Using UPET with PET-OMAD-S, we locate the share of Ge replaced by Ga at which SiGe2C (Cm) reaches a lattice parameter a of 12.2981 Å to within 0.0100 Å. The available settings are limited to 0, 6.25, 12.5 and 25 %.

A first run at 0 % gives a value of 12.2022 Å. Since the first run starts from the edge of the range and gives too low a value, the search can only move one way. The run with 12.5 % follows and gives 12.2929 Å. The result meets the target of 12.2981 Å within the tolerance, so the search stops after two runs.